Adjusting the strain along [010] under uniaxial stress to set the volume per atom of Ge2SiN4 (Cc)

For Ge2SiN4 (Cc), we search for the strain along [010] under uniaxial stress that brings the volume per atom to 10.614 Å³ within 0.007 Å³. Each run is a PBEsol calculation in the unnamed plane-wave code. The choice is limited to -3, -2, -1 and 0 %. Runs at other settings are not possible.

At -3 %, the first calculation gives 10.570 Å³.

The result so far is too low, and stretching a crystal usually gives it more volume. On that basis the search continues with -2 %, which returns 10.619 Å³.

Since this is within the tolerance, we stop here.

For reference, interpolating between runs gives about -2.10 % as the setting for exactly 10.614 Å³.